Using SIESTA with PBEsol, we calculate the volume per atom of 14 crystals that contain magnesium, one at a time, looking for a value of 25.0 Å³ within 1.0 Å³.

The following table gives the known mean atomic mass for each candidate.

```
candidate	mean atomic mass (u)
MgCd2SeS2 (P3m1)	65.37
Mg4InSb (R-3m)	55.63
Mg3Cd3As4 (P-42m)	70.98
Mg3Si2GeN6 (P31m)	23.81
MgTaO3 (cubic perovskite)	50.65
Mg3Ni (Cu3Au type)	32.90
MgCd3Te4 (Pm)	108.99
SrMg (CsCl type)	55.96
Mg3ZnO4 (I4/mmm)	25.29
MgCd2Te3 (P3m1)	105.32
MgZnCdHgTe4 (Aem2)	114.14
MgVN2 (P6_3/mmc)	25.82
Mg5Te4S (R3m)	66.40
MgWO4 (P2/c)	45.36
```

In earlier results for crystals that contain magnesium, crystals with a higher mean atomic mass have usually had a larger volume per atom. The search makes use of this trend.

Our first candidate, Mg3Si2GeN6, gives 11.4 Å³. The result is below the target, so we move to a crystal with a higher mean atomic mass. We choose Mg5Te4S (66.40 u), which gives 31.6 Å³. The last two results, joined by a straight line, point to a mean atomic mass near 52.48 u. We therefore try MgTaO3 (50.65 u), the nearest remaining candidate, and obtain 12.5 Å³. A linear estimate from the last two results suggests a mean atomic mass of about 60.96 u. Among those left, MgCd2SeS2 is nearest, with 65.37 u. Its result is 25.5 Å³. This crystal meets the requirement, so no further candidates need to be checked.